The task here is to find, among 8 crystals that contain germanium, a crystal whose band gap is 0.470 eV within 0.100 eV. Each candidate is calculated in turn with PBEsol in GPAW. These calculations start from structures relaxed with PBE, not with the method used for the properties themselves. Before the search begins, the mean atomic mass is known for all candidates. The values are listed below.

| candidate | structure | mean atomic mass (u) |
|---|---|---|
| Zr3SiGe2O12 | P2 | 35.50 |
| Zr2HfGeS8 | C222 | 57.50 |
| Si3Ge | Pmma | 39.22 |
| HfTiGe2 | Amm2 | 92.90 |
| ZrGeO4 | Pmmm | 37.98 |
| Si7Ge4Sn3 | Cm | 60.23 |
| SiGe2Pb | P-4m2 | 95.14 |
| ZrSi4GeN8 | Pm | 27.73 |

Earlier results for crystals that contain germanium show that those with a higher mean atomic mass mostly have a smaller band gap. We use this to guide the choice among the candidates. Our first calculation is for Si7Ge4Sn3, and the result is 0.260 eV. To raise the value, the next candidate is Zr2HfGeS8, with a lower mean atomic mass, namely 57.50 u. Its result is 0.473 eV. This is close enough to the target of 0.470 eV, so this is the crystal we set out to find.